Question: what strain along [110] under uniaxial stress gives AlInP2 (P-4m2) a uniaxial stress of 0.453 GPa, within 0.060 GPa? Runs at several settings with PET-OMAD-S+D3(BJ) in UPET answer it. Only the following settings can be run: -1, -0.5, +0.5 and +1 %.

A first calculation at -0.5 % gives -0.254 GPa. So far the result is too low. From physics we know that more stretching needs more tensile stress. Following that, the next run is at +1 %, which gives 0.647 GPa.

A linear estimate through the two latest runs points to about +0.68 %. Taking the nearest setting, +0.5 %, we obtain 0.338 GPa. No available setting meets the tolerance. The target 0.453 GPa falls between the results of the neighbouring settings +0.5 % and +1 %. Of these, +0.5 % comes closest, at 0.338 GPa. Drawing a straight line between the two results, the target would be reached at about +0.69 %.